Matching a specified minimum direct gap among crystals of space group P-1

This search determines which of 13 crystals of space group P-1 reaches a minimum direct gap of 4.054 eV within 0.200 eV. The minimum direct gap is obtained with HSE06@PBE in GPAW, for one candidate per run. Atomic positions and cell parameters were taken from a preceding PBE relaxation.

The mean atomic mass of each candidate is already known and is listed below.

```
candidate    mean atomic mass (u)
Cs2Li2SiO4                  41.31
NaZnP2HO7                   21.94
ZrSiGe2O8                   32.71
Cd2B2O5                     36.27
Li2BiAsCl12                 45.20
Ag2CO3                      45.96
ZnCdPt2F12                  49.75
SrAs2H4O8                   24.63
Li2BiSbF12                  35.79
Na4SnO4                     30.52
CsTlAs2F12                  44.69
MgAs2H4O8                   20.41
RbCdGeAs2                   84.07
```

Selection rule, valid for crystals of space group P-1: a higher mean atomic mass mostly indicates a smaller minimum direct gap, according to earlier results. The search begins with SrAs2H4O8, which gives 5.748 eV. The value is too high. Cs2Li2SiO4, with its higher mean atomic mass of 41.31 u, is calculated next and yields 5.541 eV. Since the value exceeds the target, the search moves to a higher mean atomic mass. ZnCdPt2F12, at 49.75 u, gives 4.070 eV. The search is complete: the crystal sought has been identified after three runs.